The question here is at which biaxial strain in its plane the ionisation energy of TiSnS4 (single layer) reaches 6.42 eV, within 0.01 eV. We answer it with PBE calculations in GPAW. The available settings are limited to -1, 0, +1 and +2 %.

Our first try is at +1 %, which gives 6.50 eV. That is too high, and a single run doesn't tell us which way to go, so a second run is made at -1 %. It gives 6.33 eV. A linear estimate from the last two runs points to about +0.1 %. The nearest setting we can use is 0 %, and it gives 6.42 eV. That is within the tolerance, so the search ends here.

All the runs from this section are collected in the following table, in the order in which they were done.

```
strain (%)  ionisation energy (eV)
1                             6.50
-1                            6.33
0                             6.42
```